Here's a search for the strain along [100] under uniaxial stress at which ZrCl4 (P2/c) has a volume per atom of 27.31 Å³ (tolerance 0.03 Å³). All runs are PET-MAD-S 1.6+D3(BJ), done in UPET. For reference, the setup only allows runs at -2.4, -1.2, 0, +1.2 and +2.4 %.

Starting at +1.2 %, the result is 27.54 Å³.

The current value is too high, and stretching a crystal usually gives it more volume. That makes 0 % the sensible next step. It gave 27.37 Å³.

Right direction, not enough distance. Going further to −1.2 % gives 27.23 Å³.

So the search ends without a match. The results for −1.2 % and 0 % bracket 27.31 Å³, but both are outside the tolerance. The nearest is 0 % at 27.37 Å³, and a linear interpolation suggests the target would be reached at about −0.5 %.